The question is which of 15 crystals of three elements has a maximum zone-centre phonon frequency without LO shift of 379 cm⁻¹, within 20 cm⁻¹. The maximum zone-centre phonon frequency without LO shift is calculated with PBEsol in SIESTA, one candidate at a time. The candidates and their bulk modulus, as known from earlier calculations, are set out below.

```
candidate,structure,bulk modulus (GPa)
KNaTe,P4/nmm,18.37
YAlN2,R-3m,197.37
LiInS2,I-42d,38.57
Ge2TeSe,P4/mmm,51.42
Na3SbSe4,I-43m,22.02
TaVW2,Pmmm,267.80
Ga2CS,P3m1,91.14
La3ZrO,Pm-3m,72.61
MgHg2Te3,P3m1,44.34
ZrPtSi,half-Heusler,174.47
ZnCdO2,P3m1,128.05
ZnCdCl4,I-4,8.57
Zn4TeS3,P3m1,67.51
Al2NiRu,P4/mmm,192.31
Zn4CdS5,R3m,87.59
```

For crystals of three elements, earlier calculations indicate that the maximum zone-centre phonon frequency without LO shift is mostly higher where the bulk modulus is higher. The search made use of this.

The first candidate is Na3SbSe4, whose maximum zone-centre phonon frequency without LO shift comes out as 243 cm⁻¹. Since the value falls short of the target, the next candidate is Ga2CS, whose bulk modulus is higher at 91.14 GPa. Its result is 626 cm⁻¹. Drawing a straight line through the last two points suggests a bulk modulus of roughly 46.56 GPa, and MgHg2Te3, at 44.34 GPa, is the closest candidate left. Its value is 258 cm⁻¹. According to a linear estimate, the target corresponds to a bulk modulus of about 59.73 GPa. The candidate closest to this among those left is Zn4TeS3 (67.51 GPa), with a result of 346 cm⁻¹. A linear estimate from the two latest results places the target near a bulk modulus of 76.20 GPa. The nearest remaining crystal is La3ZrO (72.61 GPa), which yields 346 cm⁻¹. Too low a value calls for a higher bulk modulus, so Zn4CdS5, with 87.59 GPa, follows and gives 366 cm⁻¹. Its result meets the target of 379 cm⁻¹ within the tolerance, which identifies it as the crystal sought.